The mean nearest-neighbour distance of crystals of space group I4/mmm and the search for a given value

Using PBEsol in VASP, I calculated the mean nearest-neighbour distance for one candidate at a time, to find which of 11 crystals of space group I4/mmm reaches 2.6408 Å within 0.0200 Å. Below is the mean atomic mass of every candidate, which did not need to be calculated:

```
candidate      mean atomic mass (u)
Al3W2                         89.73
Sr3Mn2Br2O5                   51.04
Cu3Au5                       146.94
YCu2PS2                       51.85
LiPt8                        174.18
Ba4BiSb2AsO12                 63.44
Y4AlN5                        45.26
Fe5Ni4                        57.11
Ba2CuTeO6                     56.18
SrAg2Ge2                      89.72
Nd2CuO4                       59.43
```

For crystals of space group I4/mmm, earlier results indicate that the mean nearest-neighbour distance is mostly larger where the mean atomic mass is higher. The choice of candidates followed this.

The first candidate was LiPt8, for which the mean nearest-neighbour distance came out as 2.6868 Å. The result being too high, the next candidate was Cu3Au5, which has a lower mean atomic mass (146.94 u). It gave 2.7527 Å. This went against the rule of thumb: with Cu3Au5, the value moved further from the target. Evidently the mean atomic mass is not the only factor, and I continued. As the value was too high, I moved to Al3W2, whose mean atomic mass of 89.73 u is lower. It gave 2.6470 Å. This is the crystal I was looking for, so the search ends here.